Calculations with PBEsol in the unnamed code locate the biaxial strain in the (0001) plane at which the basal-plane Drude plasma energy of PdTe (NiAs type) comes to 5.316 eV, accepting a deviation of 0.020 eV. We compute this quantity only at -1.5, -0.75, 0, +0.75 and +1.5 %.

The search begins at +1.5 %, which yields 5.650 eV. Because the first run sits at an extreme setting and its value exceeds the target, every remaining candidate lies on one side. The next run uses 0 % and yields 5.399 eV. A linear estimate from the last two runs puts the target near −0.50 %, so we run at −0.75 %, the closest available setting, and obtain 5.321 eV. With this value inside the tolerance around the target of 5.316 eV, the search concludes.